## The biaxial strain in the (0001) plane at which Al2GaInO6 (R3) attains a specified birefringence

For Al2GaInO6 (R3), the question is which biaxial strain in the (0001) plane yields a birefringence of -0.0627, within 0.0010. The answer is sought through PBE calculations performed with the unnamed code. Results can be obtained at 0, +1, +2 and +3 %. Intermediate or additional settings are not available.

The search begins at 0 %, which gives -0.0473. An extreme setting was used for the first run, and the resulting value exceeded the target. The remaining settings all lie on one side of it. Of these, +2 % came next and gave -0.0632. The target is thereby reached within the tolerance, which ends the search after a total of two runs.